# Target Young's modulus for NbO (Pm-3m): search over pressure

For NbO (Pm-3m), we look for the pressure at which the Young's modulus equals 324.50 GPa to within 1.00 GPa. Each run uses PET-OMAD-S in UPET. We can run the calculation at 0, 1.5, 3 and 6 GPa, but not at any other setting.

At 0 GPa, the first result is 302.00 GPa. Run one was made at the edge of the available settings. Its value was too low, which leaves settings on one side only. Setting 1.5 GPa comes next and gives 307.55 GPa. The straight line through the last two results meets the target at roughly 6.1 GPa. Running at the nearest setting, 6 GPa, gives 324.54 GPa. This is within the tolerance, so the search stops here.